I sought, among 9 zinc-doped crystals, a crystal with a maximum gap near the Fermi level of 5.7 eV within 0.2 eV. The maximum gap near the Fermi level was computed with r2SCAN+rVV10 in the unnamed plane-wave code, one candidate at a time.

From earlier calculations, the distance to the site's neighbours of each candidate is already known. I list these values in the following table.

| candidate | crystal structure | defect | mean distance to neighbours (Å) |
|---|---|---|---|
| GaCuTe2 | I-42d | Zn-doped, +1.6% biaxial strain in the (001) plane, cell of 32 atoms | 2.6612 |
| HfSiO4 | I4_1/amd | Zn-doped, cell of 48 atoms | 1.8168 |
| Ga3InP4 | Amm2 | Zn-doped, cell of 32 atoms | 2.3304 |
| SiN2 | Pa-3 | Zn-doped, cell of 48 atoms | 2.0023 |
| BN | P6_3/mmc | Zn-doped, cell of 48 atoms | 1.8684 |
| CaF2 | fluorite | Zn-doped, cell of 24 atoms | 2.2659 |
| GeSb2Te4 | R3m | Zn-doped, cell of 28 atoms | 2.6040 |
| Al2Ga2As3P | R3m | Zn-doped, cell of 32 atoms | 2.4062 |
| MgGa2O4 | Imma | Zn-doped, cell of 56 atoms | 1.9470 |

In earlier results for zinc-doped crystals, the distance to the site's neighbours and the maximum gap near the Fermi level have mostly moved in opposite directions, a larger distance to the site's neighbours going with a smaller maximum gap near the Fermi level. I follow this trend in picking the next candidate.

The search starts with Zn-doped Al2Ga2As3P. Its maximum gap near the Fermi level is 1.5 eV. As the value is too low, I went on to Zn-doped HfSiO4, whose distance to the site's neighbours of 1.8168 Å is smaller. The calculation gives 5.6 eV. With this, I have found the crystal sought. The search took two runs.